## Control of mean nearest-neighbour distance in Cs2BaPbCl6 (P4/mmm) by pressure

Calculations with PBE in VASP are used to find the pressure that brings the mean nearest-neighbour distance of Cs2BaPbCl6 (P4/mmm) to 3.064 Å within 0.009 Å. Calculations are available only at the following settings: 0, 2, 4 and 6 GPa.

An initial run is made at 0 GPa and gives 3.135 Å. The value so far is too high. Since pressure usually brings the atoms closer together, the next run uses 2 GPa, which gives 3.059 Å. This satisfies the tolerance, and the search is concluded. By interpolation between the runs, a value of exactly 3.064 Å corresponds to about 1.87 GPa.